Screening crystals of space group I-4 for a wanted volume per atom

We have 11 crystals of space group I-4 and want the one whose volume per atom is 10.4 Å³, within 0.7 Å³. Each candidate gets its own PBEsol calculation in VASP, one after another.

For every candidate the mean atomic mass is already known, and here it is:

```
candidate,mean atomic mass (u)
ZrZnCu2Se4,75
HfC5N8,25
YGaIn2N4,56
KLaAu4O8,78
MgZnGe2Sb4,90
GaInNiTe4,108
ZnCu2SiTe4,91
YTaSiGeO8,42
In5As4P,90
ZrHfTiSiSe8,81
Cd4SiSnO8,52
```

Earlier results for crystals of space group I-4 show that a higher mean atomic mass mostly goes with a larger volume per atom, and we use that to pick the next candidate.

1. Beginning with HfC5N8, we get a volume per atom of 8.9 Å³.
2. Since that is too low, YTaSiGeO8, with a higher mean atomic mass of 42 u, is next. Result: 10.2 Å³.

That matches the target of 10.4 Å³, so this is the crystal the search was after.